Search among zirconium-doped crystals that contain oxygen for a target change in volume per atom

Among 14 zirconium-doped crystals that contain oxygen, a crystal with a change in volume per atom of −0.6 %, within 0.1 %, is sought. Each change in volume per atom comes from a PBE calculation in the unnamed code, done one candidate after another. The table below lists the distance to the site's neighbours of each candidate, taken from earlier calculations.

```
candidate  crystal structure                      defect  mean distance to neighbours (Å)
BaSrTi2O6               P4mm  Zr-doped, cell of 30 atoms                             2.09
ScTaO4                  C2/c  Zr-doped, cell of 24 atoms                             2.24
Sc3GaO6                  R-3  Zr-doped, cell of 40 atoms                             2.13
Sc2AlGaO6                 R3  Zr-doped, cell of 40 atoms                             2.13
LuYAl2O6                Imm2  Zr-doped, cell of 40 atoms                             2.24
ScFe2BiO6                 R3  Zr-doped, cell of 40 atoms                             2.13
AlGaIn2O6              P-6m2  Zr-doped, cell of 30 atoms                             2.16
VO2                 P4_2/mnm  Zr-doped, cell of 24 atoms                             2.09
TiO2                    Pbca  Zr-doped, cell of 48 atoms                             2.09
Y2Si2O7               P2_1/m  Zr-doped, cell of 44 atoms                             2.32
HfSnO4              I4_1/amd  Zr-doped, cell of 24 atoms                             2.26
Na3VO4                 I-42m  Zr-doped, cell of 32 atoms                             1.97
Hf5N5O2                 C2/m  Zr-doped, cell of 36 atoms                             2.19
TiAlO3                   R-3  Zr-doped, cell of 40 atoms                             2.11
```

Among zirconium-doped crystals that contain oxygen, a larger distance to the site's neighbours has mostly gone with a smaller change in volume per atom in earlier results. The search uses this as a guide.

For the first candidate, Zr-doped Na3VO4, the result is 3.6 %. Since the result is too high, Zr-doped ScTaO4 is chosen for its larger distance to the site's neighbours (2.24 Å). It gives 0.3 %. The last two results, joined by a straight line, suggest a distance to the site's neighbours near 2.31 Å. Next is Zr-doped Y2Si2O7 (2.32 Å), the closest remaining, with −0.7 %. With the target of −0.6 % met within the tolerance, this crystal is the one that was looked for.